Using PBE in the unnamed code, I search for the share of Pd replaced by Pt that gives Ni4Pd (R-3m) a volume per atom of 11.968 Å³, with a tolerance of 0.010 Å³. Runs are possible at 0, 33.3, 66.7 and 100 %, and at no settings outside this list.

The run at 33.3 % comes first and gives 12.025 Å³. The value is above the target. With a single run I cannot tell which direction lowers it, so I try 100 % next and get 12.170 Å³. Drawing a straight line through the last two points, I expect the target at about 7 %. The run at 0 %, the nearest setting, gives 11.962 Å³. The search is complete after three runs, as the result falls within the tolerance.